# Screening of crystals of space group Cm that contain sulfur for a chosen density

The aim is to identify, among 10 crystals of space group Cm that contain sulfur, one with a density of 5.144 g/cm³ (within 0.080 g/cm³), calculating candidates one after another with optB88-vdW in SIESTA. Below, the candidates are listed together with their mean atomic mass, which is known beforehand.

\begin{tabular}{lr}
\hline
candidate & mean atomic mass (u) \\
\hline
Rb2KNaS6 & 42.54 \\
ZnCd3S4 & 66.36 \\
Cd3Te2S & 104.08 \\
Zn6Se5S & 68.27 \\
GeBiSbS4 & 75.94 \\
Ni2TeS & 69.26 \\
Cd6Se5S & 91.78 \\
Li2HgSnSe3S & 75.27 \\
Hg6Se5S & 135.87 \\
MnCdSeS & 69.59 \\
\hline
\end{tabular}

For crystals of space group Cm that contain sulfur, earlier results indicate that the density is mostly higher where the mean atomic mass is higher. This relation was used to choose candidates.

Calculation starts with Li2HgSnSe3S, which gives 4.777 g/cm³. Since the value falls short, a candidate with a higher mean atomic mass comes next. That is GeBiSbS4 (75.94 u), which gives 5.124 g/cm³. Because this result lies within the tolerance, this crystal is the one sought, identified after two runs.